**Screening crystals that contain arsenic by Debye temperature**

Target: Debye temperature of 546 K ± 10 K among 12 crystals that contain arsenic. Candidates are calculated one by one with MACE-MPA-0 in MACE 0.3.16.

The table lists the mean nearest-neighbour distance of each candidate, taken from earlier calculations.

| candidate | mean nearest-neighbour distance (Å) |
|---|---|
| Mo2AsN (Pmm2) | 2.33 |
| CsYNi4As4 (C2/m) | 2.50 |
| MnAsS (Pnma) | 2.37 |
| Al3AsP2 (Imm2) | 2.39 |
| Cd3As2 (Ia-3) | 2.69 |
| Al2BSb2As (Cm) | 2.31 |
| Ba4BiSb2AsO12 (I4/mmm) | 2.22 |
| Ga4SbAsP2 (R3m) | 2.44 |
| Al3Ga2AsN4 (Imm2) | 1.99 |
| ZnSnAsP (I2_12_12_1) | 2.47 |
| InBAsP (Pmn2_1) | 2.15 |
| AlGa3Sb3As (R3m) | 2.61 |

Earlier results for crystals that contain arsenic show that those with a larger mean nearest-neighbour distance mostly have a lower Debye temperature. This guides the choice of the next candidate.

Starting with CsYNi4As4: 230 K. To bring the value up, Al3Ga2AsN4 is chosen for its smaller mean nearest-neighbour distance (1.99 Å). Result: 540 K. This crystal is the one that was looked for, and the search ends.